### Search over biaxial strain in the (0001) plane for a prescribed density of BiFeO3 (R3c)

The aim is to find the biaxial strain in the (0001) plane at which the density of BiFeO3 (R3c) reaches 8.59 g/cm³, within 0.02 g/cm³. This is determined by calculations with PBEsol in VASP. Runs can be carried out at 0, +1.2, +2.4 and +3.6 % only.

The first run, at +3.6 %, gives 8.22 g/cm³. The present value is too low. As stretching a crystal usually lowers its density, the appropriate next setting is +2.4 %. The calculation at this setting gives 8.35 g/cm³.

A straight line through the last two runs reaches the target at about +0.2 %. The nearest available setting is 0 %, which gives 8.59 g/cm³. As this lies within the tolerance, the search terminates here.